## The biaxial strain in the (0001) plane at which NbVN2 (P3m1) reaches a desired mean nearest-neighbour distance

At which biaxial strain in the (0001) plane does the mean nearest-neighbour distance of NbVN2 (P3m1) reach 2.108 Å, within 0.001 Å? Calculations with PET-OMAD-S in UPET answer this. Each candidate setting must come from this list: -1, -0.5, 0, +0.5 and +1 %.

The search opens at 0 % with a result of 2.119 Å. The current value is too high. It is known that stretching a crystal usually moves its atoms apart, so the search shifts to -0.5 % and finds 2.114 Å. Drawing a straight line through the two latest points puts the target near -1.10 %. At -1 %, the nearest setting we can use, the value is 2.109 Å. The value falls inside the tolerance around the target, which ends the search after three runs.

For reference, the table gathers all of these runs in the order they happened.

| strain (%) | mean nearest-neighbour distance (Å) |
|---|---|
| 0 | 2.119 |
| -0.5 | 2.114 |
| -1 | 2.109 |